Adjusting the biaxial strain in the plane normal to [111] to reach a required volume per atom of Al (fcc)

A volume per atom of 14.95 Å³, within 0.02 Å³, is targeted for Al (fcc) by varying the biaxial strain in the plane normal to [111]. All runs were made in the unnamed code with r2SCAN. The available settings are limited to -4.97, -4.86, -3.83, 0, +2.29 and +4.76 %.

The first run, at 0 %, gives 15.92 Å³. The value so far is too high. Since stretching a crystal usually gives it more volume, the next run uses -3.83 %, which gives 15.18 Å³.

From a straight line through the two most recent results, the target should be met near -5.02 %. The run was made at -4.97 %, the nearest possible setting, giving 14.94 Å³. The result is close enough to the target of 14.95 Å³, and three runs were needed in total.

All runs described above are listed below in the order in which they were carried out.

```
strain (%)  volume per atom (Å³)
0                          15.92
-3.83                      15.18
-4.97                      14.94
```